**Screening crystals of four elements for a given formation energy**

Among 11 crystals of four elements, one with a formation energy of -1.74 eV/atom, within 0.04 eV/atom, is sought. Calculations use PBEsol in the unnamed code, for one candidate at a time. The mean atomic mass of each candidate is already known. The table lists it.

```json
[
  {"candidate": "CuAg2PS4", "structure": "I-4", "mean atomic mass (u)": 55},
  {"candidate": "TaCr3CN3", "structure": "P3m1", "mean atomic mass (u)": 49},
  {"candidate": "Sc2GaInN4", "structure": "R-3m", "mean atomic mass (u)": 41},
  {"candidate": "Zn2Cd2Te3Se", "structure": "C2", "mean atomic mass (u)": 102},
  {"candidate": "Ga3As2PO12", "structure": "C2", "mean atomic mass (u)": 32},
  {"candidate": "TiAlMoC", "structure": "P-3m1", "mean atomic mass (u)": 46},
  {"candidate": "Al2Ga3SbP4", "structure": "R3m", "mean atomic mass (u)": 51},
  {"candidate": "CaMgSi2Ge2", "structure": "R3m", "mean atomic mass (u)": 44},
  {"candidate": "Ga2InAsP2", "structure": "Imm2", "mean atomic mass (u)": 65},
  {"candidate": "ZrNbMo2N4", "structure": "P4/mmm", "mean atomic mass (u)": 54},
  {"candidate": "Sr2MgB2S6", "structure": "C2/m", "mean atomic mass (u)": 38}
]
```

The choice follows a trend seen in earlier results for crystals of four elements. Those with a higher mean atomic mass mostly have a higher formation energy.

The search begins with Al2Ga3SbP4, which gives a formation energy of -0.37 eV/atom.

This is too high. So a crystal with a lower mean atomic mass is next: Ga3As2PO12, with a mean atomic mass of 32 u. It gives -1.75 eV/atom.

This is the crystal that was looked for. The search took two runs.